### Controlling the strain normal to the plane of MoSe2 (P6_3/mmc) with the biaxial strain in the (0001) plane

Runs with rev-vdW-DF2 in CP2K 2026.2 were used to locate the biaxial strain in the (0001) plane at which the strain normal to the plane of MoSe2 (P6_3/mmc) equals -0.94 % to within 0.10 %. Only -2, -1, +1 and +2 % are available as settings for the runs.

The first run, at -1 %, gives 0.52 %.
So far the value is too high. The next setting follows from the fact that a crystal that is stretched in a plane usually gets thinner across it, which points to +1 %. Its result is -0.47 %.
The straight line through the two most recent points crosses the target at about +1.9 %. Running at +2 %, the nearest option, gives -0.95 %.
With this result inside the tolerance, the search is complete after three runs.